Which of the crystals of three elements has the wanted band gap?

Exercise: which of 13 crystals of three elements has a band gap of 3.35 eV, within 0.10 eV? The band gap is calculated with PBEsol in GPAW, one candidate at a time. The atomic positions and cells had already been relaxed with PBE. For every candidate we already know the mean atomic mass. The table gives it.

| candidate | structure | mean atomic mass (u) |
|---|---|---|
| SiSnSe4 | Fmm2 | 77 |
| ScInSn2 | Heusler | 99 |
| SiGeO4 | F222 | 27 |
| TiSi2O6 | C2/c | 22 |
| ScRe6Sn6 | P6/mmm | 144 |
| ZnIn2O4 | spinel | 51 |
| Ge3SnO8 | Cmmm | 39 |
| Al5GaSb6 | P31m | 78 |
| AlGa3P4 | Pmm2 | 45 |
| KNiS2 | C2/c | 40 |
| Ti2Ta3C5 | C2/m | 70 |
| HfSnO4 | P2_1/m | 60 |
| Al3Ga2Sb5 | Cm | 83 |

Earlier results for crystals of three elements show that those with a higher mean atomic mass mostly have a smaller band gap. We use this to choose the next candidate. The search begins with Al3Ga2Sb5, which gives 0.56 eV. The value falls short of the target. Next is TiSi2O6, with a lower mean atomic mass, namely 22 u. The calculation gives 3.39 eV. This matches the target of 3.35 eV, so this crystal is the answer.